## Finding the biaxial strain in the (010) plane that gives Zn3HgS4 (Pm) a chosen density

For Zn3HgS4 (Pm), the question is at which biaxial strain in the (010) plane the density reaches 5.167 g/cm³, within 0.009 g/cm³. Calculations with PBEsol in GPAW 26.7.0 answer it one run at a time. Only the following settings can be computed: 0, +1, +2 and +3 %.

At 0 %, the starting point, the result is 5.280 g/cm³. It is known that stretching a crystal usually lowers its density. Because the result obtained so far is too high, the next run uses +2 %, and it yields 5.166 g/cm³.

That result lies within the tolerance, and the search ends here, after two runs. Between the calculated points, the exact value of 5.167 g/cm³ would fall at roughly +1.98 %.